### Screening crystals that contain yttrium for a prescribed minimum direct gap

Which of the 9 crystals that contain yttrium has a minimum direct gap of 0.9 eV? A result within 0.1 eV is accepted, and the minimum direct gap is obtained for each candidate separately from rev-vdW-DF2 calculations in VASP. Before the values were computed, the structures were relaxed with PBE.

For all candidates, the mean atomic mass is known in advance. The values are as follows.

```
candidate       mean atomic mass (u)
YTaO4 (C2/c)                      56
Y2Sc3AlN6 (Cm)                    35
Y2Sc3GaN6 (Cm)                    39
YTaO4 (P2/c)                      56
YScGa4N6 (Cm)                     41
Y2Sc3InN6 (Cm)                    43
YAl2In2N5 (Cm)                    44
YTaO4 (P-4m2)                     56
LaYO3 (P-3m1)                     55
```

For crystals that contain yttrium, earlier results indicate that the minimum direct gap is mostly larger where the mean atomic mass is higher. This trend is used in choosing the next candidate.

The first candidate is LaYO3, and its minimum direct gap is found to be 3.7 eV. Since the result exceeds the target, the next candidate should have a lower mean atomic mass. Y2Sc3GaN6 is chosen (39 u), and 0.8 eV is obtained. The search is concluded here, as this crystal gives the required value.